### Determination of the biaxial strain in the (0001) plane at which Hf2CrN3 (P-3m1) attains a specified maximum atomic spin moment

Which biaxial strain in the (0001) plane gives Hf2CrN3 (P-3m1) a maximum atomic spin moment of 1.72 μB, to a tolerance of 0.02 μB? Runs with PBE in VASP settle the question. Only the settings 0, +1.5, +3 and +4.5 % may be used for the runs.

The search begins at 0 %, which gives 2.01 μB. At the extreme setting used first, the value was too high. This leaves only the settings on one side to be tried. The run at +1.5 % gives 1.88 μB. Drawing a straight line through the two latest results gives roughly +3.3 %. The run is made at +3 %, the nearest available, and returns 1.71 μB. That result lies within the tolerance, and the search is complete.